The question is at which share of Te replaced by Se the mean nearest-neighbour distance of SnTe (rock salt) reaches 3.012 Å, within 0.008 Å. Calculations with PBEsol in VASP 6.6.1 answer it. Only the settings 0, 25, 50, 75 and 100 % are available for runs.

The first run is made at 100 %. It gives 2.970 Å.

Run 1 used the outermost setting. The value was below the target. Settings past this end do not exist. The search therefore continues inward with 50 %. This run gives 3.060 Å.

Drawing a straight line through the last two runs puts the target at about 77 %. The run is made at 75 %, as close as possible. It gives 3.017 Å.

This value is within the tolerance around the target of 3.012 Å. The search is complete after three runs.